Suppose we need the lattice parameter a of WMoS4 (P-6m2) to be 3.3618 Å, to within 0.0100 Å. At which share of Mo replaced by Sn does that happen? Calculations with PBE+D3(BJ) in the unnamed code can tell us. For this question, the allowed settings are 0, 25, 50, 75 and 100 %. A run at any other setting is not possible.

The first calculation, at 0 %, gives 3.1518 Å. With the first run at the end of the range and its value too low, the settings on one side are all that is left. The run with 50 % gives 3.2721 Å. Right direction, not far enough. So the next setting is 100 %, and the result is 3.3623 Å. We are now within the tolerance, which ends the search after three runs. An interpolation between the runs suggests that exactly 3.3618 Å lies at about 99.7 %.